## The strain along [001] under uniaxial stress at which Al5AsP4 (I-4) reaches the target minimum direct gap

For Al5AsP4 (I-4), the minimum direct gap is to be brought to 2.065 eV, within 0.010 eV, by varying the strain along [001] under uniaxial stress. Calculations with PBE+D3(BJ) in VASP supply the values. Results can be obtained at -2.4, -1.2, 0, +1.2 and +2.4 %, but not at intermediate settings.

The search begins at 0 %, which gives 1.931 eV. The result lies below the target. To learn which way to move, a second run is made at -2.4 %. It gives 2.063 eV. This meets the tolerance. The search is complete.